The search covers 10 crystals of space group P6_3/mmc, looking for an elastic constant C44 of 16 GPa within 4 GPa, and each candidate is calculated individually with r2SCAN in the unnamed plane-wave code.

For each candidate, the mean nearest-neighbour distance is known from previous calculations and is shown below.

<table>
<tr><th>candidate</th><th>mean nearest-neighbour distance (Å)</th></tr>
<tr><td>Na2S</td><td>2.8241</td></tr>
<tr><td>MnNiSn</td><td>2.6057</td></tr>
<tr><td>Au</td><td>2.8918</td></tr>
<tr><td>Rb3Mo2Cl9</td><td>2.6478</td></tr>
<tr><td>MgWN2</td><td>2.1298</td></tr>
<tr><td>GaInO3</td><td>1.9875</td></tr>
<tr><td>Zr2RuN</td><td>2.4116</td></tr>
<tr><td>MnAl2Si</td><td>2.4564</td></tr>
<tr><td>Ti2AlB</td><td>2.3693</td></tr>
<tr><td>BaNbS3</td><td>2.6858</td></tr>
</table>

Earlier results for crystals of space group P6_3/mmc show that those with a larger mean nearest-neighbour distance mostly have a lower elastic constant C44, which helps guide the choice of the next candidate.

MnAl2Si was calculated first and gives an elastic constant C44 of 92 GPa. Being too high, this calls for a candidate with a mean nearest-neighbour distance that is larger. Na2S, at 2.8241 Å, gives 21 GPa. The last two results, joined by a straight line, suggest a mean nearest-neighbour distance of about 2.8500 Å. That makes Au the next choice, with 2.8918 Å, and it returns 15 GPa. That matches the target of 16 GPa, and the search ends after three runs.